## Selecting among films with (010) faces by ionisation energy

This search covered 9 films with (010) faces and sought an ionisation energy of 5.547 eV, within 0.100 eV. Each candidate was calculated individually with HSE06 using VASP 6.6.1. The calculations were carried out on structures relaxed with PBE. The band gap of each candidate, known from earlier calculations, is listed below.

<table>
<tr><th>candidate</th><th>crystal structure</th><th>film</th><th>band gap (eV)</th></tr>
<tr><td>Si5Ge(010)</td><td>Imm2</td><td>11.7 Å, H-capped</td><td>1.620</td></tr>
<tr><td>Si2N2O(010)</td><td>Cmc2_1</td><td>11.1 Å</td><td>4.468</td></tr>
<tr><td>Ge2Sb2Te5(010)</td><td>Cm</td><td>6.1 Å</td><td>0.982</td></tr>
<tr><td>Ba2LaNbO6(010)</td><td>C2/m</td><td>12.3 Å</td><td>3.647</td></tr>
<tr><td>Si3Ge(010)</td><td>P2_1/m</td><td>5.8 Å, H-capped</td><td>2.842</td></tr>
<tr><td>SiGe3Sn2(010)</td><td>Cm</td><td>8.5 Å, H-capped</td><td>1.633</td></tr>
<tr><td>Al2Ga2InAs5(010)</td><td>Cm</td><td>6.2 Å</td><td>0.987</td></tr>
<tr><td>HfTiO4(010)</td><td>P2_1/m</td><td>7.3 Å</td><td>5.039</td></tr>
<tr><td>Lu2YSc3In3N9(010)</td><td>–</td><td>7 Å, Lu at the surface</td><td>2.258</td></tr>
</table>

The selection relied on a trend observed earlier for films with (010) faces: where the band gap was larger, the ionisation energy was mostly higher as well.

The search started with Ba2LaNbO6(010) and obtained 5.887 eV. As the result was too high, Si3Ge(010) followed, with a smaller band gap of 2.842 eV. It gave 5.607 eV. This crystal was accordingly the one sought, and no further candidates were examined after two runs.